Finding a crystal with a set formation energy among crystals that contain tantalum

Among 12 crystals that contain tantalum, the aim was a formation energy of −2.6566 eV/atom to within 0.0900 eV/atom. Each candidate was calculated in turn with BEEF-vdW in VASP.

Each candidate's mean nearest-neighbour distance, taken from earlier calculations, is given in the table.

```
candidate,structure,mean nearest-neighbour distance (Å)
HfTaVN3,P-6,2.11
ZrTa3Si2,Fmm2,2.64
TaVGe,P4/nmm,2.59
Lu2TaN3O,Immm,2.06
Ta2Ru,I4/mmm,2.77
La2TaN3O,Immm,2.16
Ta3VO10,P1,1.85
ScTaPb2O6,Fm-3m,2.19
TiTa3Si2,Fmm2,2.60
TaAlCu,Imma,2.62
TaPt,P4/mmm,2.83
K2TaNbO6,Fm-3m,2.19
```

In earlier results for crystals that contain tantalum, the formation energy was mostly higher when the mean nearest-neighbour distance was larger. The candidates were chosen with this in mind. First, ZrTa3Si2 was calculated and gave −0.5928 eV/atom. Since the result was too high, we chose Ta3VO10, with a smaller mean nearest-neighbour distance of 1.85 Å. It gave −2.6972 eV/atom. This was the crystal the search had been looking for, found after two runs.